**Finding the thickness of a film with (100) faces that gives RuAs2 (Pnnm) a chosen mean nearest-neighbour distance**

The question is at which thickness of a film with (100) faces the mean nearest-neighbour distance of RuAs2 (Pnnm) reaches 2.386 Å, within 0.003 Å. Calculations with PBE in CP2K 2026.2 answer it. The permitted settings are 5.4, 8.1, 10.9 and 13.6 Å. Runs at other settings are not possible.

The search starts at 13.6 Å. The value there is 2.441 Å. The first setting tried was the outermost one available. The value it produced was too high. Only one direction is left open. The next run uses 8.1 Å and returns 2.428 Å. The trend is right but incomplete. The run at 5.4 Å, further along, gives 2.388 Å. This value counts as a match for the target of 2.386 Å. The search ends here.

Every run is listed in the table that follows. The rows keep the order in which the runs were made.

```
thickness (Å)  mean nearest-neighbour distance (Å)
13.6                                         2.441
8.1                                          2.428
5.4                                          2.388
```